We look for the pressure that brings the minimum direct gap of TiSi2O6 (C222) to 4.32 eV, within 0.02 eV, calculating each setting with PBE in GPAW 26.7.0. Only the settings 0, 3, 6 and 12 GPa are available, so the search is limited to these values.

We start at 0 GPa and get 4.16 eV.

The value from the first run, made at the extreme setting, is too low. With only one direction left, we take 3 GPa next. The result is 4.32 eV. That is within the tolerance, and the search ends after two runs.